Among 15 crystals of four elements, we look for a maximum zone-centre phonon frequency without LO shift of 746.5 cm⁻¹, within 20.0 cm⁻¹. Calculations with PBE in VASP handle one candidate at a time. We already know the mean atomic mass of all candidates. Here it is:

| candidate | structure | mean atomic mass (u) |
|---|---|---|
| Zn3HgSeS3 | P3m1 | 71.49 |
| RbLaHf2O6 | P4/mmm | 67.74 |
| ScTaPb2O6 | Pmm2 | 73.63 |
| AlB2PN2 | I-4m2 | 17.93 |
| Ga2InBSb4 | P3m1 | 94.01 |
| AlIn2SbP2 | I-4m2 | 73.39 |
| GaIn2SbP2 | P3m1 | 80.51 |
| Si2GeSnO8 | Cmmm | 31.29 |
| KLi2PS4 | I-42m | 26.52 |
| BaTi2PbO6 | Pmm2 | 53.63 |
| Al2In2Sb3As | R3m | 90.48 |
| LaAl2BiO6 | P4/mmm | 49.78 |
| Sr2TiSnO6 | I4/m | 43.78 |
| Mg2TaAlO6 | P4/mmm | 35.25 |
| ZrSiN2O | P2_1 | 32.66 |

For crystals of four elements, the mean atomic mass and the maximum zone-centre phonon frequency without LO shift tend to move in opposite directions. Earlier results show that a higher mean atomic mass mostly means a lower maximum zone-centre phonon frequency without LO shift. The search follows that hint.

First up is AlIn2SbP2, with a result of 363.2 cm⁻¹. This is below the target. A candidate with a lower mean atomic mass should help, and Si2GeSnO8 has one, at 31.29 u. Its result is 835.3 cm⁻¹. A straight line through the last two results puts the target at a mean atomic mass of about 39.21 u. Of the candidates left, Mg2TaAlO6 comes nearest, at 35.25 u. It gives 820.1 cm⁻¹. The result is too high. The next pick is Sr2TiSnO6, with a higher mean atomic mass of 43.78 u. It returns 752.9 cm⁻¹. That result is close enough to the target of 746.5 cm⁻¹. The search ends with this crystal.